The task is to find the biaxial strain in the (0001) plane at which GaIn3Se3S (P3m1) has a maximum zone-centre phonon frequency without LO shift of 295 cm⁻¹, to within 2 cm⁻¹. Calculations with PBE+D3(BJ), performed in the unnamed plane-wave code, provide the answer. Runs are available at -3, -1.5, 0, +1.5 and +3 % and at no other settings.

The first run, at 0 %, gives 275 cm⁻¹. Too low so far. To find out which way the value moves, we try -1.5 % and obtain 284 cm⁻¹. The last two runs suggest, by a linear estimate, a setting of about -3.3 %. The closest one available is -3 %, and it yields 294 cm⁻¹. This result lies within the tolerance of the target, and the search ends here.